Which of 14 crystals that contain indium has a minimum direct gap of 2.402 eV within 0.080 eV? To answer this, the minimum direct gap was calculated candidate by candidate using r2SCAN+rVV10 in VASP. The calculations used crystal structures that had been relaxed with PBE+D3(BJ).

For all candidates, the mean atomic mass is already known and is given in the following table.

```
candidate     structure  mean atomic mass (u)
Ga3InS4            P3m1                 56.53
In3TeSeS             Cm                 97.18
InBi2SbSe6          R3m                112.84
InTlS3              R3m                 83.08
In4TeSeS2          P3m1                 91.25
Ga3In5Se6S2        P3m1                 82.58
InB7N8             Cmm2                 18.91
In2Sb2Te3Se3         Cm                109.29
InBi2SbS6           R3m                 84.69
InB5N6             Amm2                 21.08
InB5Sb3N3            C2                 48.01
InSb3Se6            R3m                 95.39
InAgI4             P2/m                121.71
InSbTeSe2           R3m                104.42
```

For crystals that contain indium, earlier results indicate that the minimum direct gap tends to be smaller when the mean atomic mass is higher. This was used to select the next candidate.

For InTlS3, the first candidate, the calculated minimum direct gap is 0.642 eV. Since the value falls short of the target, InB7N8 was taken next because of its lower mean atomic mass of 18.91 u. The result is 3.080 eV. A straight line through the last two points reaches the target at a mean atomic mass of about 36.76 u. Among the candidates not yet calculated, InB5Sb3N3 (48.01 u) is closest and yields 0.727 eV. From a straight line through the previous two results, the target corresponds to a mean atomic mass of about 27.29 u. InB5N6, at 21.08 u, is nearest among those left. Its result is 1.135 eV. The search ended without a match. From the results obtained and the selection rule, the target crystal is expected to have a mean atomic mass between 18.91 u and 21.08 u, but none of the untried candidates falls in this interval. The closest value was obtained for InB7N8, at 3.080 eV.